**Identification of a crystal with a given formation energy among crystals of space group I-42m**

This section searches 9 crystals of space group I-42m for a formation energy of -1.42 eV/atom within 0.10 eV/atom, calculating one candidate at a time with r2SCAN in the unnamed plane-wave code.

The volume per atom of each candidate is known from earlier calculations and is listed in the following table.

\begin{tabular}{lr}
\hline
candidate & volume per atom (Å³) \\
\hline
Ba6AlGaO10 & 17.050 \\
Cu2HgSiSe4 & 22.516 \\
SrHf2PbO6 & 13.793 \\
Sc2CuAgS4 & 22.343 \\
LiMg2InS4 & 22.784 \\
SrCaSn2O6 & 12.877 \\
SrTi2PbO6 & 12.054 \\
In4GeSb2Se & 32.467 \\
Mg2AlAgTe4 & 32.263 \\
\hline
\end{tabular}

Earlier results for crystals of space group I-42m show that those with a larger volume per atom mostly have a higher formation energy. This guides the choice of the next candidate. The search begins with SrTi2PbO6. Its formation energy is -2.99 eV/atom. The value lies below the target. Choosing a larger volume per atom, the next candidate is LiMg2InS4 at 22.784 Å³, giving -1.41 eV/atom. With this result the search among the crystals is complete, after two runs.